We look for the pressure that gives BN (zinc blende) a minimum direct gap of 11.20 eV, to within 0.01 eV, using G0W0@PBEsol in VASP. Before these calculations, another method, PBEsol, relaxes the crystal structures. We can run the calculations only at 0, 4, 8, 12 and 16 GPa.

The run at 0 GPa gives 11.07 eV. Since the first run already uses an extreme setting and its value is too low, the search can only move one way. 4 GPa is next and gives 11.13 eV.

We fit a straight line to the last two runs, which hits the target near 8.7 GPa. The run at 8 GPa, closest to that, gives 11.19 eV. This meets the target of 11.20 eV, so no further runs are needed.